At which share of N replaced by O does the lattice parameter a of TaMoN2 (Pmm2) reach 2.864 Å, within 0.002 Å? We answer this with calculations using PET-OMAD-S in UPET. Runs are available at 0, 6.25, 12.5 and 25 % and at no other settings.

Our starting point is 6.25 %, which gives 2.853 Å. This falls short of the target. To find out which way to move, we make a second run at 25 %, which gives 2.886 Å.

Drawing a straight line through the last two results, we expect the target near 12.5 %. We run at 12.5 %, the closest setting we can use, and get 2.864 Å. We are now close enough to the target of 2.864 Å, and the search is complete after three runs.